Finding the strain along a shortest lattice vector under uniaxial stress that gives GaIn3Te4 (single layer) the minimum direct gap we want

The question was at which strain along a shortest lattice vector under uniaxial stress the minimum direct gap of GaIn3Te4 (single layer) reaches 1.77 eV, within 0.01 eV. I answered it with r2SCAN calculations in GPAW. Keep in mind that the calculations can only be done at -1.5, -0.75, 0, +0.75 and +1.5 %.

The run at 0 % came first, with 1.71 eV. It came out too low. To find out which way to go, I ran +1.5 % as well and got 1.58 eV. Drawing a straight line through the last two results puts the target near −0.69 %, so I went to the closest setting, −0.75 %, and got 1.77 eV. With that, the target of 1.77 eV is met within the tolerance, and the search is done.